The question was which of 10 crystals that contain nitrogen had a band gap of 0.8 eV, within 0.1 eV. We calculated the band gap one candidate at a time, with PBE in FLEUR. Before these calculations, the structures were relaxed with PBEsol.

Each candidate came with a known mean atomic mass, shown below.

| candidate | mean atomic mass (u) |
|---|---|
| ScInN2 (P-4m2) | 46.9 |
| PdCu3N (Pm-3m) | 62.2 |
| CdAgN (P6_3/mmc) | 78.1 |
| Ga2InN3 (Immm) | 49.4 |
| Ti2MoCN2 (P3m1) | 38.6 |
| SrMg2N2 (P-3m1) | 32.8 |
| InAlN2 (R-3m) | 42.5 |
| YScAl2N4 (P1) | 30.5 |
| Zr3HfCr2N6 (P-62m) | 53.3 |
| Ti3CN (R-3) | 33.9 |

Earlier results for crystals that contain nitrogen showed a pattern. Those with a higher mean atomic mass mostly had a smaller band gap. This guided the choice. SrMg2N2 was calculated first. The band gap was 1.9 eV. That was too high. So a crystal with a higher mean atomic mass came next: Zr3HfCr2N6, with 53.3 u. It gave 0.0 eV. From the last two results, a straight line pointed to a mean atomic mass near 44.7 u. We took ScInN2, whose mean atomic mass was 46.9 u. It gave 1.3 eV. We drew a straight line through the last two results. It reached the target at a mean atomic mass of about 49.4 u. The closest remaining candidate was Ga2InN3 (49.4 u). It gave 0.6 eV. The search ended without a match. The results so far and the search rule put the wanted mean atomic mass between 46.9 u and 49.4 u. No untried candidate lay in that range. The closest result was that of Ga2InN3, at 0.6 eV.